# Screening crystals that contain aluminium for a target effective hole mass

We look for a crystal among 10 crystals that contain aluminium whose effective hole mass is 0.38 mₑ, to within 0.01 mₑ. Each candidate is calculated in turn with PBEsol, using GPAW with local orbitals.

Previous calculations have established the band gap of each candidate. These values are collected here.

```
candidate            band gap (eV)
Al4AsP3 (Cm)                  1.73
Al2AsP (R3m)                  1.28
Al2InSb3 (Imm2)               0.83
Al4Sb2AsP (I-4)               1.12
Al3Ga2InP6 (Cm)               1.53
Al5SbAs3P (Cm)                0.91
AlGa2SbAs2 (Imm2)             0.43
Al3GaIn4As8 (I-4m2)           0.39
Al3Ga2InAs6 (Cm)              0.84
Al3Ga2InSb6 (Cm)              0.40
```

Since earlier results for crystals that contain aluminium show that a larger band gap mostly goes with a larger effective hole mass, the band gap serves as a guide in this search.

The search begins with AlGa2SbAs2. Its calculated effective hole mass is 0.09 mₑ. To bring the value up, we go to a larger band gap. The candidate Al3Ga2InP6, at 1.53 eV, gives 0.27 mₑ. This is too low, so a crystal with a larger band gap is next: Al4AsP3, whose band gap is 1.73 eV. It gives 0.39 mₑ. This crystal therefore meets the requirement, which completes the search.